Matching a target band gap within crystals of space group P321 that contain oxygen

Question: which of the 10 crystals of space group P321 that contain oxygen reaches a band gap of 4.626 eV, within 0.200 eV? It is answered by calculating one candidate at a time with PBE in CP2K. The crystal structures were relaxed beforehand with another method, PBEsol.

The table gives the known mean atomic mass of the candidates:

| candidate | mean atomic mass (u) |
|---|---|
| Zr3Hf3O2 | 105 |
| Ba3NbGa3Si2O14 | 43 |
| SiGeO4 | 27 |
| Ba3VGa3Si2O14 | 41 |
| HfTiO2 | 65 |
| Ba3TaGa3Si2O14 | 47 |
| HfSnO2 | 82 |
| ZrSiO4 | 31 |
| SnSiO4 | 35 |
| ZrHfO2 | 75 |

Among crystals of space group P321 that contain oxygen, a higher mean atomic mass has mostly gone with a smaller band gap in earlier results, so the search uses this as a guide.

First comes Ba3NbGa3Si2O14. Its band gap is 3.624 eV. To bring the value up, ZrSiO4 is taken next, since its mean atomic mass is lower (31 u). The result is 4.637 eV. Since this result meets the target within the tolerance, this crystal is the answer.